The task is to find, among 13 crystals that contain platinum, a crystal with a Debye temperature of 431.84 K, give or take 10.00 K. Calculations with r2SCAN, carried out in the unnamed code, are made for one candidate after another.

Below, the candidates are listed together with their mean atomic mass, which is already known.

| candidate | structure | mean atomic mass (u) |
|---|---|---|
| ZrPtRuSi2 | I-4m2 | 88.71 |
| PtSn2 | fluorite | 144.17 |
| Ag3Pt | Cu3Au type | 129.67 |
| Cu2PtRh | P4mm | 106.27 |
| AuPt | R-3m | 196.03 |
| Al5Co4Pt | P4/mmm | 56.57 |
| LaPtBi | half-Heusler | 180.99 |
| TiPtRuSi2 | I-4m2 | 80.04 |
| PdPt3Te5Se3 | R3 | 130.55 |
| CuPtIrRu | P4mm | 137.98 |
| Ta2PtW | P4/mmm | 185.20 |
| LaPtSb | P-6m2 | 151.92 |
| Al3CoNiPt | P4mm | 65.61 |

The choice of candidates is guided by what earlier results show for crystals that contain platinum, namely that those with a higher mean atomic mass mostly have a lower Debye temperature.

We start with Ta2PtW, for which the calculation gives 285.84 K. Since the value lies below the target, we turn to a crystal with a lower mean atomic mass, namely PdPt3Te5Se3 with 130.55 u, and obtain 201.21 K. The calculation for PdPt3Te5Se3 goes against the rule of thumb, since the result moved away from the target. Other factors besides the mean atomic mass matter, but we continue the search. Since the value lies below the target, we turn to a crystal with a lower mean atomic mass, namely Al5Co4Pt with 56.57 u, and obtain 567.59 K. If the last two results are joined by a straight line, the target falls at a mean atomic mass of about 83.98 u. The nearest candidate still available is TiPtRuSi2, at 80.04 u, with a result of 391.44 K. Drawing a straight line through the two latest results, we expect the target near a mean atomic mass of 74.66 u. The closest remaining candidate is Al3CoNiPt (65.61 u), which yields 440.76 K. With that, the search is over, since this crystal matches the target within the tolerance after five runs.